## A search over the strain along [001] under uniaxial stress for a wanted band gap of AlAs (zinc blende)

The aim of this experiment is to find the strain along [001] under uniaxial stress at which AlAs (zinc blende) has a band gap of 1.77 eV, with a tolerance of 0.01 eV. The runs use r2SCAN in VASP. Within this protocol, a run can be made at each of 0, +1.5, +3 and +4.5 %, and at no setting outside this list.

At +3 %, the starting point, the calculation gives 1.69 eV. The value is too low so far. To learn how it responds, the next run is at +1.5 %, giving 1.75 eV. The value moved toward the target but did not reach it. Going further, to 0 %, gives 1.81 eV. Settings 0 % and +1.5 % are adjacent, and their results enclose the target of 1.77 eV. Both miss it by more than the tolerance. The best available choice is +1.5 %, which gives 1.75 eV. A straight line between the two points crosses the target near +1.0 %.